Biaxial strain in the (100) plane as a handle on the density of LaTaSiGeO8 (I-4m2)

The question is at which biaxial strain in the (100) plane the density of LaTaSiGeO8 (I-4m2) reaches 6.28 g/cm³, within 0.01 g/cm³. I answered it with PBEsol calculations in GPAW. The calculations can only be done at -1.5, -0.75, 0, +0.75 and +1.5 %. Any answer has to come from that set.

Starting at 0 %, the result is 6.15 g/cm³.

The current value is too low, and stretching a crystal usually lowers its density. That makes −0.75 % the sensible next step. It gave 6.21 g/cm³.

The linear estimate from the last two runs is about −1.63 %. I used the nearest available setting, −1.5 %, and got 6.28 g/cm³.

Good enough, as it's inside the tolerance, and the search ends there.